# Pressure needed for a chosen band gap in ScInCdO4 (R3m)

Goal: find the pressure that gives ScInCdO4 (R3m) a band gap of 2.865 eV, to within 0.010 eV. Each run is an HSE06 calculation in the unnamed code. The relaxed structures come from PBEsol. The available settings are 0, 2.5, 5, 7.5 and 10 GPa. No other settings can be run.

At 2.5 GPa, the first run gives 2.751 eV.
This is too low. One run does not show which way to go, so we try 0 GPa. It gives 2.692 eV.
A linear estimate from the last two runs points to about 7.3 GPa. We run the nearest setting, 7.5 GPa, and get 2.859 eV.
That matches 2.865 eV within the tolerance, and the search is done.